The question here: at what biaxial strain in the (001) plane does the density of states near the Fermi level of VPtTe4 (P2/m) reach 0.63 states/eV per atom, within 0.01 states/eV per atom? We answer it with PBEsol calculations in VASP 6.6.1. Calculations can be done at -2.4, -1.2, 0, +1.2 and +2.4 % and at no other settings.

Starting at 0 %, we obtain 0.60 states/eV per atom. That is too low, and one run cannot tell us which way to go, so we try +2.4 % next. It gives 0.66 states/eV per atom. A straight line through the last two runs reaches the target at about +1.2 %. The nearest available setting is +1.2 %, and it gives 0.63 states/eV per atom. With 0.63 states/eV per atom at +1.2 %, we have reached the target of 0.63 states/eV per atom after three runs.